Screening films that contain magnesium by electron affinity

Which of 11 films that contain magnesium has an electron affinity of 3.18 eV, within 0.04 eV? The electron affinity is calculated for one candidate at a time, with r2SCAN+D3(BJ) in the unnamed code.

The band gap of every candidate is known from earlier calculations. Here they are.

```
candidate       crystal structure    film  band gap (eV)
Mg2V2O7(110)                 C2/m  15.1 Å           3.05
MgZn2Te3(100)                Imm2  10.9 Å           2.39
MgZnHgTe3(100)               Imm2  11.2 Å           1.57
MgGeN2(11-20)                P3m1   9.7 Å           1.21
Mg3N2(11-20)                 R-3c   8.1 Å           0.75
Mg2SnS3(10-10)              P-3m1  16.4 Å           1.05
MgZn2N2(10-11)              P-3m1  10.2 Å           0.61
MgTiO3(11-20)                 R3c   7.6 Å           3.47
MgHgTe2(110)                I-42d  13.7 Å           1.70
MgMoN2(11-20)            P6_3/mmc   7.2 Å           0.23
MgZnO2(010)                  C2/m   7.5 Å           1.37
```

A rule from earlier results applies to films that contain magnesium. Those with a larger band gap mostly have a larger electron affinity. So the band gap guides the choice. Candidate one is MgZnHgTe3(100). Its calculated electron affinity is 3.85 eV. Above target, so the search turns to a smaller band gap. MgZn2N2(10-11) has 0.61 eV and gives 3.17 eV. This is within the tolerance. It is the crystal we were looking for.